## Searching among crystals of space group P1 for a given bulk modulus

Here the question is which crystal among 10 crystals of space group P1 reaches a bulk modulus of 99.82 GPa, within 4.00 GPa. We calculate the bulk modulus candidate by candidate with PBEsol in the unnamed plane-wave code.

The following table shows the mean nearest-neighbour distance for each candidate, as obtained in earlier calculations.

```
candidate,mean nearest-neighbour distance (Å)
TaV3O10,1.7409
In4Te3S3,2.5431
Ga2CuAgTe3Se,2.4983
In2Se2S,2.5218
Al2In4SbAs4P,2.4960
Si4SnC,2.0280
Si6GeSn2C3,1.9320
Sc7Ga5Ge6O30,1.8512
ZnBe2Cd3Te6,2.5419
Si3GeSnC,2.0416
```

For crystals of space group P1, earlier results suggest that a larger mean nearest-neighbour distance mostly goes with a lower bulk modulus. This trend helps us decide which candidate to try next.

As a first candidate we take Al2In4SbAs4P, which gives 59.66 GPa. The result lies below the target. Following the rule of thumb, we pick a crystal whose mean nearest-neighbour distance is smaller, namely Si3GeSnC (2.0416 Å), and obtain 97.37 GPa. That makes this crystal the one sought, and no further candidates need to be checked.